Thickness of a film with (11-20) faces and the mean nearest-neighbour distance of Si2GeC (P3m1)

We search for the thickness of a film with (11-20) faces that brings the mean nearest-neighbour distance of Si2GeC (P3m1) to 1.979 Å within 0.001 Å, using PET-MAD-S 1.6 in UPET 0.3.1. The available runs cover 3.5, 5.2, 6.9 and 8.7 Å and no settings in between.

Starting at 8.7 Å, the result is 2.000 Å.

The search opens at the extreme end of the range, and the result there is too high. That leaves settings on one side only. We run 6.9 Å next and obtain 1.981 Å.

The step helps but does not reach the target. The next run, at 5.2 Å, gives 1.979 Å.

This is close enough to 1.979 Å to meet the tolerance, so no further runs follow.